Setting the volume per atom of AlInO3 (Imma) by varying the biaxial strain in the (010) plane

The question is which biaxial strain in the (010) plane gives AlInO3 (Imma) a volume per atom of 10.20 Å³, with a tolerance of 0.03 Å³. PBE calculations in VASP settle it. The available settings are -2, -1, 0, +1 and +2 %. No other setting can be run.

The search begins at 0 %, with a result of 10.31 Å³. It is known that stretching a crystal usually gives it more volume. Because the current value is too high, the next run used -1 % and obtained 10.19 Å³. Since the result is within the tolerance, the search ends.